Which strain along [001] under uniaxial stress gives TiRh (P4/mmm) a mean nearest-neighbour distance of 2.688 Å? A result within 0.001 Å counts as a hit. Runs are made with r2SCAN in GPAW. The calculations can be done only at -3, -1.5, 0, +1.5 and +3 %.

The first run is at 0 %. It gives 2.693 Å.
Our value is too high. It is known that stretching a crystal usually moves its atoms apart. This points to -1.5 % as the next setting. With -1.5 %, the value is 2.688 Å.
The target of 2.688 Å is met at -1.5 %, with 2.688 Å. In total we made two runs.